**Selection of a crystal by band gap from crystals that contain magnesium**

Which of 11 crystals that contain magnesium has a band gap of 0.479 eV, within 0.100 eV? We calculated the band gap with PBEsol in Quantum ESPRESSO 7.5, one candidate at a time.

Values of the formation energy from earlier calculations are collected for all candidates in the following table.

```
candidate,formation energy (eV/atom)
MgTa2O6 (P-42_1m),-2.9177
Mg5Zn5Au2 (Pm),-0.0325
Mg7Se3S4 (R3m),-1.3259
Mg4HgS5 (R3m),-1.1693
MgSnP2 (R3m),-0.2220
Mg2Cd2HgTe5 (R3m),-0.4959
BaLi2MgAsPO8 (P3),-2.3972
Mg3CdCu4O8 (Pm),-1.2874
Mg4CdSe3S2 (I-4m2),-1.1540
Mg2VBO6 (R3),-2.5540
Mg6TeSe3S2 (C2),-1.2029
```

Among crystals that contain magnesium, a higher formation energy has mostly been found together with a smaller band gap in earlier results, and the selection of candidates was guided accordingly.

The calculation for BaLi2MgAsPO8, taken first, gives 4.410 eV.

To lower the result, we selected a crystal with a higher formation energy: Mg5Zn5Au2, at -0.0325 eV/atom. Its calculation yields 0.000 eV.

Fitting a straight line to the last two points, the target corresponds to a formation energy near -0.2893 eV/atom. MgSnP2, at -0.2220 eV/atom, is the nearest candidate left and yields 0.000 eV.

With the value below the target, the search moved to Mg2Cd2HgTe5, a crystal with a lower formation energy (-0.4959 eV/atom), which gives 0.460 eV.

As this value matches the target within the tolerance, the search ends with this crystal, after four runs in total.